Our aim was to find a candidate among 10 crystals that contain sulfur with a band gap within 0.10 eV of 4.17 eV. The calculations were done one crystal at a time in VASP with G0W0@PBE. All crystal structures come from an earlier relaxation with PBEsol. The known mean atomic mass values of the candidates are these:

<table>
<tr><th>candidate</th><th>mean atomic mass (u)</th></tr>
<tr><td>BaS3 (P-42_1m)</td><td>58</td></tr>
<tr><td>CdS (P6_3mc)</td><td>72</td></tr>
<tr><td>CaPbS2 (R-3m)</td><td>78</td></tr>
<tr><td>NaLaSO (P4/nmm)</td><td>52</td></tr>
<tr><td>Zn3TeSeS (P3m1)</td><td>72</td></tr>
<tr><td>HgPbS2 (P-4m2)</td><td>118</td></tr>
<tr><td>Mg4TeSeS2 (P3m1)</td><td>46</td></tr>
<tr><td>Ba2MgSO6 (Fm-3m)</td><td>43</td></tr>
<tr><td>Zn3CdS4 (P3m1)</td><td>55</td></tr>
<tr><td>Li8S3O (Pm-3m)</td><td>14</td></tr>
</table>

To pick candidates, we used a trend from earlier results for crystals that contain sulfur. There, a higher mean atomic mass mostly comes with a smaller band gap.

1. First we calculated NaLaSO: 4.55 eV.
2. Since this is too high, the next candidate should have a higher mean atomic mass. We chose BaS3 (58 u) and got 2.60 eV.
3. The value is below the target, so we picked Zn3CdS4, which has a lower mean atomic mass (55 u). Its result is 2.70 eV.

We made three runs in total and did not find the crystal we were after. From what we have seen so far, and following the rule that guided the search, its mean atomic mass should be somewhere between 52 u and 55 u. Unfortunately, no candidate we have not tried yet lies between those two values. The best we managed was 4.55 eV, for NaLaSO.